Question: what strain along [100] under uniaxial stress gives Zn4TeSe2S (Pmm2) a mean nearest-neighbour distance of 2.4625 Å, within 0.0007 Å? Runs at several settings with Stillinger-Weber in LAMMPS answer it. Possible runs are restricted to the settings -2, -1, 0, +1 and +2 %.

The first run, at 0 %, gives 2.4575 Å. So far the result is too low. From physics we know that stretching a crystal usually moves its atoms apart. Following that, the next run is at +1 %, which gives 2.4603 Å. From the last two results, a straight line meets the target at roughly +1.8 %. The run at +2 %, the closest available, gives 2.4623 Å. Since this lies within the tolerance, the setting is accepted and the search ends.